Calculations with vdW-DF-cx in Quantum ESPRESSO 7.5 are used to determine the strain along [11-20] under uniaxial stress at which MoTe2 (P6_3/mmc) reaches a minimum direct gap of 1.049 eV, allowing a deviation of 0.006 eV. The crystal structures used in these calculations had previously been relaxed with r2SCAN+rVV10. Calculations are available only at -2, -1, 0, +1 and +2 %, so the answer can be given only in terms of these settings.

The first run, at 0 %, gives 0.995 eV. With the value too low and only one point available, it is unclear which way the setting should move, so a further run is made at +2 %, where the result is 0.932 eV. From a straight line through the last two results, the target should be reached at about -1.7 %, and the run at the nearest available setting, -2 %, yields 1.049 eV. Since this agrees with the target of 1.049 eV within the tolerance, no further runs are needed.